This entry searches 10 gallium-doped crystals for one with a substitution energy of 0.41 eV, allowing 0.10 eV. I calculate candidates in turn with PBE, using Quantum ESPRESSO 7.5. The change in volume per atom of each candidate is known from earlier calculations and is listed below.

```
candidate  crystal structure                      defect  change in volume (%)
Hf2SiSnO8              I-4m2  Ga-doped, cell of 48 atoms                 1.383
Cu2ZnSnS4                I-4  Ga-doped, cell of 32 atoms                -1.829
AlRh               CsCl type  Ga-doped, cell of 32 atoms                 1.082
Si2PbC3                 Imm2  Ga-doped, cell of 30 atoms                 1.398
SiC                     R-3m  Ga-doped, cell of 28 atoms                 0.961
NiSi2               fluorite  Ga-doped, cell of 24 atoms                 0.398
AlCuRu          half-Heusler  Ga-doped, cell of 24 atoms                 0.038
Co2SiO4               spinel  Ga-doped, cell of 28 atoms                 1.954
Ge2SiN4                   Cc  Ga-doped, cell of 28 atoms                 0.795
Al2Pt           antifluorite  Ga-doped, cell of 24 atoms                 0.107
```

For gallium-doped crystals, those whose change in volume per atom is larger have mostly had a substitution energy that is higher as well, according to earlier results. That guides which candidate comes next.

1. First candidate: Ga-doped Co2SiO4, with a substitution energy of 2.67 eV.
2. The result is above the target. I turn to a crystal with a smaller change in volume per atom, Ga-doped Ge2SiN4 (0.795 %), which gives 0.54 eV.
3. Since the value is too high, a smaller change in volume per atom is needed. Ga-doped Al2Pt has 0.107 % and gives 0.45 eV.

The search ends with Ga-doped Al2Pt, which gives 0.45 eV, close enough to 0.41 eV, after three runs.